Which of the films that contain hafnium has the maximum atomic spin moment we are after?

This example shows how to search 12 films that contain hafnium for a maximum atomic spin moment of 0.65 μB, to within 0.09 μB, by calculating the maximum atomic spin moment of one candidate at a time with PBEsol in the unnamed plane-wave code.

From earlier calculations we already know the mean nearest-neighbour distance of each candidate:

```
candidate            crystal structure                     film  mean nearest-neighbour distance (Å)
Hf2V2SeO7(010)                       –  13 Å, Se at the surface                               1.9912
HfVO4(100)                        P2_1                    4.8 Å                               1.8894
Hf3TiTa2Si4(100)                     –  14 Å, Ti at the surface                               2.5460
HfFe6Ge6(10-11)                 P6/mmm                   11.3 Å                               2.4445
HfVSe4(001)                     P2_1/c                    6.0 Å                               2.4026
Hf2CrCN2(11-20)                   P3m1                    4.8 Å                               2.0262
Hf2Mn5Pd3Ge5(10-10)                  –  10 Å, Hf at the surface                               2.5762
HfMnGe(10-10)                    P-62m                   22.6 Å                               2.5470
Hf2V2SO7(010)                        –   13 Å, S at the surface                               1.9789
Hf2VSi3C6(11-20)                     –   10 Å, V at the surface                               1.9122
Sr2HfRuO6(100)                    I4/m                    5.6 Å                               2.0267
HfFeGe(10-10)                    P-62m                   11.2 Å                               2.5106
```

In earlier results for films that contain hafnium, the mean nearest-neighbour distance and the maximum atomic spin moment mostly rise together, with a larger mean nearest-neighbour distance going with a larger maximum atomic spin moment. This tells us which candidate to pick.

1. Our first calculation is for Hf2V2SeO7(010), and it gives 1.08 μB.
2. That is too high, so we pick a crystal with a smaller mean nearest-neighbour distance: HfVO4(100), whose mean nearest-neighbour distance is 1.8894 Å. It gives 0.61 μB.

That is close enough to the target of 0.65 μB, so the search ends with this crystal.